# Finding a crystal with a wanted volume per atom among crystals with the rock-salt structure that contain antimony

The task is to find which of 11 crystals with the rock-salt structure that contain antimony comes to a volume per atom of 29.2 Å³, allowing 0.5 Å³. The candidates are calculated with PBE in the unnamed plane-wave code, one at a time.

For every candidate, the mean atomic mass is already available, as shown below.

```
candidate  mean atomic mass (u)
SbSe                      100.4
MnSb                       88.3
NiSb                       90.2
SbC                        66.9
CuSb                       92.7
GaSb                       95.7
InSb                      118.3
SnSb                      120.2
HgSb                      161.2
CeSb                      130.9
MgSb                       73.0
```

Among crystals with the rock-salt structure that contain antimony, a higher mean atomic mass has mostly been found together with a larger volume per atom in earlier results, so this helped decide which candidate to try next.

1. The search starts with MnSb, which gives 21.6 Å³.
2. The result lies below the target, so CeSb is tried next, as its mean atomic mass is higher (130.9 u). It gives 32.8 Å³.
3. A linear estimate points to a mean atomic mass of about 117.2 u. Among the remaining crystals, InSb is closest (118.3 u). For it, 29.1 Å³ is found.

Since this lies within the tolerance, this crystal is the one being searched for.